For Si3Ge2Sn (Imm2), we look for the biaxial strain in the (001) plane at which the in-plane stress comes to 1.13 GPa, allowing 0.30 GPa either way. We use PET-OMAD-S in UPET for each calculation. Only the settings -2.4, -1.2, +1.2 and +2.4 % can be used for the runs, so we have to pick from this list.

At +2.4 %, the first calculation gives 2.26 GPa.

The value so far is too high. Since more stretching needs more tensile stress, the next run uses -1.2 %, and it gives -1.36 GPa.

With a straight line through the two latest results, we expect the target near +1.3 %. The nearest setting we have is +1.2 %, and there we get 1.17 GPa.

We have hit the target of 1.13 GPa closely enough, so no more runs are needed. In total the search took three runs.

For an overview, the following table collects all the runs in the order they were carried out.

| strain (%) | in-plane stress (GPa) |
|---|---|
| 2.4 | 2.26 |
| -1.2 | -1.36 |
| 1.2 | 1.17 |